Which of the crystals that contain titanium has the wanted effective electron mass?

PBEsol+U calculations in VASP, done one candidate at a time, are used to find which of 8 crystals that contain titanium has an effective electron mass within 0.1 mₑ of 1.0 mₑ. All calculations start from structures previously relaxed with PBE. For each candidate, the minimum direct gap is available from earlier calculations:

\begin{tabular}{lrr}
\hline
candidate & structure & minimum direct gap (eV) \\
\hline
BaSrTi2O6 & P4mm & 2.86 \\
TiSnPb2O6 & P4/mmm & 2.05 \\
CdTiO3 & R-3 & 3.07 \\
Mg2HfTiO6 & P4/mmm & 1.02 \\
ZrHfTi2S8 & Pm & 0.79 \\
ZrHfTi2Se8 & Pm & 0.51 \\
TiSnPb2O6 & R3m & 2.56 \\
BaTi2SnO6 & P4mm & 2.60 \\
\hline
\end{tabular}

Earlier results for crystals that contain titanium show that those with a larger minimum direct gap mostly have a larger effective electron mass, and we use this to guide the choice. Starting with Mg2HfTiO6, we obtain 0.3 mₑ. The result is too low. Going to a larger minimum direct gap leads us to CdTiO3 (minimum direct gap 3.07 eV), with a result of 1.0 mₑ. This matches the target of 1.0 mₑ within the tolerance, so this crystal is the one we were looking for, found after two runs.